Finding a target change in volume per atom among point defects in crystals that contain selenium

Candidates come from a set of 8 point defects in crystals that contain selenium, and r2SCAN+D3(BJ) calculations in VASP give the change in volume per atom of each in turn until one reaches 0.4 %, within 0.1 %. From earlier calculations, the distance to the site's neighbours of every candidate is already known:

```
candidate  crystal structure                      defect  mean distance to neighbours (Å)
PtSnSe3S                P3m1  Br-doped, cell of 24 atoms                           2.8792
GeSnSe3S                P3m1  Bi-doped, cell of 24 atoms                           2.8538
GaInSe2                 P3m1                      25% Sn                           2.8128
SiSe2                   Ibam   P-doped, cell of 36 atoms                           2.2323
Sn2Se3S                P-3m1                    8.33% Nb                           2.6094
ZrTiTeSe3                 Pm  Al-doped, cell of 24 atoms                           2.6161
NbMoSeS3                P3m1   P-doped, cell of 24 atoms                           2.4210
MgZnSe2                  R3m                       25% P                           2.4925
```

The choice follows a trend in earlier results for point defects in crystals that contain selenium: where the distance to the site's neighbours is larger, the change in volume per atom is mostly larger as well.

1. A calculation on GaInSe2 with 25% Sn opens the search and returns 1.2 %.
2. The result lies above the target. We move to a smaller distance to the site's neighbours and take Al-doped ZrTiTeSe3 (2.6161 Å), which yields 0.4 %.

This meets the target of 0.4 %, and the search stops after two runs.